We searched for the share of Si replaced by Ge at which ZrPtSi2 (Pmn2_1) had a formation energy of −0.6189 eV/atom, allowing a deviation of 0.0070 eV/atom. All runs used PBE in VASP 6.6.1. We could only run calculations at 0, 25, 50, 75 and 100 %, so we limited the search to these settings.

The first run, at 100 %, gave −0.5700 eV/atom. We had started at one end of the range, and the result there was already too high. Because no setting lay further out on that side, the search could only continue in the other direction. The next run used 75 % and returned −0.5932 eV/atom.

We drew a straight line through the last two results. It crossed the target at about 47 %, so we ran the nearest available setting, 50 %, and got −0.6231 eV/atom. That was close enough, and the search ended here.